We seek the strain along [001] under uniaxial stress at which MgZn4O5 (C2/m) has a band gap of 1.289 eV, to within 0.004 eV, and we use PBEsol in the unnamed code to find it. The calculations cover only the settings 0, +0.75, +1.5 and +2.25 %.

At +0.75 %, the starting point, the calculation yields 1.347 eV. Too high a value and only one run leave the direction open. A second calculation at +2.25 % returns 1.290 eV. Here the result reaches the target of 1.289 eV within the tolerance, and the search ends.